# Search for a target elastic constant C33 among crystals that contain antimony

Which of 15 crystals that contain antimony has an elastic constant C33 of 128.79 GPa, to within 3.00 GPa? The elastic constant C33 is obtained candidate by candidate from PET-OMat-S+D3(BJ) calculations in UPET. Earlier calculations give the mean nearest-neighbour distance of each candidate, as listed in the following table.

```
candidate,structure,mean nearest-neighbour distance (Å)
SnSb2Te2Se2,R3m,2.93
CsHgSb,P6_3/mmc,3.23
BiSbTe3,R3m,3.06
RbMgSb,P4/nmm,3.17
In2SbI,P6_3mc,2.92
Al3SbAs2,P3m1,2.49
Ga4In4Sb4As3P,P3m1,2.53
SnBi2Sb2Te7,P-3m1,3.07
BiSb3Se6,R3m,2.85
GaIn2Sb3,P3m1,2.74
AlGaIn2Sb4,P-4m2,2.72
BiSbSe3,R3m,2.86
InSb,wurtzite,2.83
LuCuSbI,P3m1,2.64
Na3SbS3,R3c,2.62
```

The choice of candidates rests on a trend seen in earlier results for crystals that contain antimony, where a larger mean nearest-neighbour distance mostly comes with a lower elastic constant C33. The first candidate is LuCuSbI, with an elastic constant C33 of 46.96 GPa. The value lies below the target. The search therefore moves to Al3SbAs2, with a smaller mean nearest-neighbour distance of 2.49 Å, and obtains 130.29 GPa. This crystal is therefore the one sought, and the search ends.